Among 13 crystals of space group I-4m2, one with an elastic constant C13 within 4.00 GPa of 46.76 GPa is sought. Calculations are performed with PBEsol in VASP for a single candidate at a time.

The candidates and their volume per atom, as known from earlier calculations, are given in the table below.

\begin{tabular}{lr}
\hline
candidate & volume per atom (Å³) \\
\hline
Si2SnC3 & 12.01 \\
AlIn2SbP2 & 26.21 \\
Ga2InBi2As & 30.39 \\
Mg2Zn2CdTe5 & 31.31 \\
CdHg2S3 & 25.28 \\
Ga2BP3 & 16.96 \\
Cd5TeSe4 & 29.38 \\
MgCd2Te3 & 33.95 \\
AlB2P3 & 14.21 \\
Zr2SiGeO8 & 11.34 \\
Si5C & 16.36 \\
Al2InAs2P & 23.64 \\
YFeNiSi2 & 14.41 \\
\hline
\end{tabular}

In earlier results for crystals of space group I-4m2, the crystals with a larger volume per atom mostly have a lower elastic constant C13. The search makes use of this.

For Si2SnC3, the first candidate, the elastic constant C13 comes out as 125.24 GPa. Since the result is too high, the search moves to a larger volume per atom. The candidate Cd5TeSe4, whose volume per atom is 29.38 Å³, gives 44.04 GPa. The search among the crystals is therefore complete, with this crystal meeting the target of 46.76 GPa.